This search asks which of 11 single layers that contain nitrogen reaches an in-plane Young's modulus of 157.01 N/m, within 4.00 N/m. We use PET-OMAD-S in UPET 0.3.1 and calculate one candidate at a time. Earlier calculations already give the mean nearest-neighbour distance of each candidate, as listed in the following table.

```
candidate,mean nearest-neighbour distance (Å)
HfBrN,2.36
Al3P2N,1.96
BN,1.45
HfIN,2.43
AlBN2,1.54
B3P2N,1.59
Ga3P2N,1.98
AlB3N4,1.50
Al3BN4,1.62
AlN,1.80
Ge2BrN,2.17
```

A useful guide here comes from earlier results for single layers that contain nitrogen. In these, a larger mean nearest-neighbour distance is mostly found together with a lower in-plane Young's modulus, and we chose candidates accordingly.

Our first choice is HfBrN, with a calculated in-plane Young's modulus of 129.89 N/m.

That is too low. The next candidate should have a smaller mean nearest-neighbour distance, so we choose Ge2BrN, with 2.17 Å, and obtain 76.40 N/m.

With Ge2BrN, the value went the wrong way, contrary to what the rule of thumb suggests. Evidently the mean nearest-neighbour distance alone does not decide the outcome. We carry on. Since we are below the target, we look for a smaller mean nearest-neighbour distance. For Al3BN4 it is 1.62 Å, and the result is 130.60 N/m.

That lies below the target, so we move to BN, which has a smaller mean nearest-neighbour distance of 1.45 Å. The calculation gives 260.91 N/m.

A linear estimate from the last two results points to a mean nearest-neighbour distance of roughly 1.59 Å. Among the crystals not yet calculated, B3P2N is nearest at 1.59 Å, and we obtain 155.79 N/m.

With this result the crystal meets the requirement, and the search stops.